## A target formation energy among crystals of four elements

Among 11 crystals of four elements, we seek one with a formation energy of −1.935 eV/atom, allowing a deviation of 0.100 eV/atom. Each candidate is calculated separately with SevenNet-0+D3(BJ), using SevenNet.

The following table lists the candidates together with their volume per atom, which earlier calculations had already provided.

| candidate | volume per atom (Å³) |
|---|---|
| Ga4GeSb2Te (Cm) | 27.775 |
| Zr2Cd2P3Cl3 (C2/m) | 21.653 |
| Sc2AlGaO6 (R3) | 10.325 |
| In2BiSbTe6 (R3m) | 31.224 |
| LaScAl2O6 (P2_1/c) | 12.218 |
| LaBiI2O2 (P4mm) | 25.178 |
| ZnHg2Te2Se (I-4m2) | 30.956 |
| Li6LaYP4 (P2/m) | 16.112 |
| LiTa2AgO6 (R3) | 11.595 |
| KNa4AgSb2 (R-3m) | 27.479 |
| Cd4SiSnO8 (F-43m) | 13.063 |

Among crystals of four elements, earlier results indicate that a larger volume per atom mostly goes with a higher formation energy, so the search was steered by the volume per atom of each candidate.

The first candidate is LaScAl2O6, which gives −3.213 eV/atom. That result is too low, so the next candidate is a crystal with a larger volume per atom: Zr2Cd2P3Cl3, whose volume per atom is 21.653 Å³. It gives −0.841 eV/atom. From a straight line through the previous two points, the target should correspond to a volume per atom of about 17.301 Å³. The candidate nearest to this is Li6LaYP4, with 16.112 Å³, which gives −1.074 eV/atom. The result is too high. A crystal with a smaller volume per atom is chosen next, namely Cd4SiSnO8, with 13.063 Å³, and the calculation gives −1.552 eV/atom. The search therefore closed without finding a suitable crystal. Both the rule that guided it and the values obtained so far suggest a volume per atom between 12.218 Å³ and 13.063 Å³, yet none of the candidates still untried lies within those bounds. The value for Cd4SiSnO8, −1.552 eV/atom, was the closest one reached.